# Finding the share of Co replaced by Ni for a set volume per atom in CoSi2 (fluorite)

At which share of Co replaced by Ni does the volume per atom of CoSi2 (fluorite) come to 12.52 Å³, within 0.02 Å³? Calculations with PBEsol in VASP answer this. Runs are possible at 0, 25, 50, 75 and 100 % only.

The initial setting is 0 %, and the result is 12.49 Å³. The opening run takes the outermost setting and falls short of the target. No setting lies further out, so the next candidate is 25 %. It gives 12.57 Å³. Between the neighbouring settings 0 % and 25 % the result passes 12.52 Å³, yet neither setting reaches the tolerance. The search reports 0 % as the closest, with 12.49 Å³, and estimates from a straight line that the target lies at about 9 %.